We want to find the strain along [100] under uniaxial stress at which Cs2LaTa2O8 (P4/mmm) has a transverse strain of -0.284 %, give or take 0.030 %. To find it, we run PBE in VASP. We can only run the calculation at a fixed set of settings, namely -1.6, -0.8, +0.8 and +1.6 %.

Starting at -0.8 %, the result is 0.147 %.
The current value is too high. It is known that a crystal that is stretched in one direction usually shrinks across it. Following that, the next setting is +0.8 %, with a result of -0.141 %.
A straight line through the last two results hits the target at roughly +1.59 %. The nearest setting to that is +1.6 %, which gives -0.273 %.
This result is within the tolerance, which ends the search.